A target volume per atom of 70.7 Å³, with a tolerance of 2.0 Å³, is set for K (bcc). The required pressure is located by calculations with PBEsol in the unnamed plane-wave code. The available settings are limited to 0, 0.3, 0.7, 1.5, 3, 5, 7.5 and 10 GPa.

At 0.3 GPa, a value of 66.1 Å³ is obtained in the first run.

Because pressure lowers the volume per atom, and the value so far is too low, the search was moved to 0 GPa. A value of 70.9 Å³ was found.

This lies within the tolerance of the target, and the search is stopped here.